The question is which of 13 crystals of space group Pmn2_1 that contain lead has a formation energy of −0.2375 eV/atom, within 0.0400 eV/atom. To answer it, the formation energy is calculated with PET-OMat-S in UPET 0.3.1, one candidate after the other.

Earlier calculations give the volume per atom for every candidate, as shown in the table.

```
candidate,volume per atom (Å³)
Sc2SiPb,22.1
ZnCu2PbS4,21.1
Cs2SnPbI6,47.9
Zr2SiPb,21.6
Hf2SiPb,21.1
Pt2GePb,19.4
Sr4PdPb,37.4
Ti2SiPb,18.9
CaPbH4,13.1
Pb2SeS,28.7
Pd2GePb,19.3
TiNiGePb,18.7
SnPbCl4,28.8
```

For crystals of space group Pmn2_1 that contain lead, earlier results suggest that the volume per atom and the formation energy tend to move in opposite directions. Candidates with a larger volume per atom are therefore expected to have a lower formation energy.

1. We start with CaPbH4, which gives −0.0639 eV/atom.
2. To bring the value down, the search moves to a larger volume per atom. With 18.7 Å³, TiNiGePb is chosen, and it gives −0.2113 eV/atom.

That matches the target of −0.2375 eV/atom, so this is the crystal that was sought.